This memo reports a search among 12 crystals of space group Pmm2 for one with a minimum direct gap of 0.955 eV, to within 0.070 eV. Candidates are calculated one after another with r2SCAN using VASP. Relaxation of the crystal structures had been carried out with PBE+D3(BJ) beforehand. The mean atomic mass of every candidate is already known and is listed below.

| candidate | mean atomic mass (u) |
|---|---|
| ZrGePb2O6 | 67 |
| W3MoTe4Se4 | 123 |
| Zr2SiGeO8 | 34 |
| ZrGe2SnO8 | 40 |
| B4PN3 | 15 |
| ZrHfTeO3 | 74 |
| W3MoSe8 | 107 |
| Ga3AlN4 | 37 |
| Mg2ZrGeO6 | 31 |
| Ga4PN3 | 44 |
| ZnCd2SnO4 | 59 |
| W3MoS8 | 75 |

Among crystals of space group Pmm2, a higher mean atomic mass has mostly gone with a smaller minimum direct gap in earlier results, and the search uses this as a guide.

First up is W3MoSe8, at 1.197 eV. Too high. Moving to a higher mean atomic mass, the next candidate is W3MoTe4Se4 (123 u), which gives 0.972 eV. Target of 0.955 eV met. This crystal is the one the search was after.